**Finding a crystal with a set band gap among sheets that contain zirconium**

Here the question was which of 17 sheets that contain zirconium reaches a band gap of 1.84 eV, to within 0.07 eV. The candidates were done one after another with rev-vdW-DF2 in Quantum ESPRESSO.

Previous calculations provide the mean nearest-neighbour distance of all candidates, as follows:

| candidate | form | mean nearest-neighbour distance (Å) |
|---|---|---|
| ZrS2 | 4 layers | 2.5673 |
| ZrHf3Se8 | 2 layers | 2.6789 |
| ZrHfSe3S | single layer | 2.6174 |
| ZrSn2Se6 | single layer | 2.7139 |
| ZrHfTe2Se2 | 2 layers | 2.7494 |
| Zr2Hf3S10 | 2 layers | 2.5516 |
| ZrSeS2 | single layer | 2.4100 |
| ZrSnF6 | 2 layers | 2.0884 |
| ZrSe2 | 4 layers | 2.6950 |
| Zr3Te2Se4 | single layer | 2.7397 |
| ZrHf2Se5S | single layer | 2.6322 |
| ZrNCl | 2 layers | 2.3404 |
| ZrHf4S10 | 2 layers | 2.5463 |
| ZrSn3S8 | 2 layers | 2.5799 |
| ZrSeS | 2 layers | 2.6076 |
| ZrSnS4 | single layer | 2.5662 |
| Zr2TiWSe8 | 2 layers | 2.5901 |

For sheets that contain zirconium, earlier results suggest a trend: the mean nearest-neighbour distance and the band gap tend to move in opposite directions, so those with a larger mean nearest-neighbour distance mostly have a smaller band gap. This guides which one to pick.

The search begins with ZrHfTe2Se2. Its band gap is 0.00 eV. The result is below the target. I therefore moved to a crystal with a smaller mean nearest-neighbour distance, namely ZrSeS2 (2.4100 Å), which gives 0.85 eV. Too low, so the next choice is a crystal whose mean nearest-neighbour distance is smaller. That is ZrNCl, at 2.3404 Å, and it comes out at 1.82 eV. This crystal is the answer, since its result is within the tolerance of the target.